Calculations with PET-OMAD-S in UPET determine at which biaxial strain in the (001) plane the density of AlIn7N8 (Pm) reaches 6.625 g/cm³ within 0.008 g/cm³. Calculations are available only at -1, -0.5, 0, +0.5 and +1 %.

Starting at 0 %, the result is 6.598 g/cm³.

The current value is too low, and stretching a crystal usually lowers its density. Accordingly, −0.5 % is tried next and yields 6.640 g/cm³. Neither −0.5 % nor 0 %, which are neighbours among the available settings, gives a result within tolerance, although the target 6.625 g/cm³ lies between their results. Of the two, −0.5 % is closer, with 6.640 g/cm³. A linear estimate places the target at about −0.32 %.